You wanted to know what thickness of a hydrogen-capped film with (111) faces brings the band gap of C (diamond) to 4.32 eV, give or take 0.02 eV. I ran PBE0@PBE calculations in GPAW to find out. The crystal structures themselves come from an earlier relaxation with PBEsol. I should mention that I'm limited to 6.2, 10.3, 14.4 and 18.5 Å, and runs at any other setting aren't possible.

The first run, at 18.5 Å, gave 3.87 eV. The first run used a setting at one end of the range, and its result was too low. That leaves only the settings on one side, so I tried 14.4 Å next, which gave 3.93 eV. That was the right direction but not far enough. Continuing to 6.2 Å gave 4.32 eV. That falls within the tolerance, so no further runs were needed.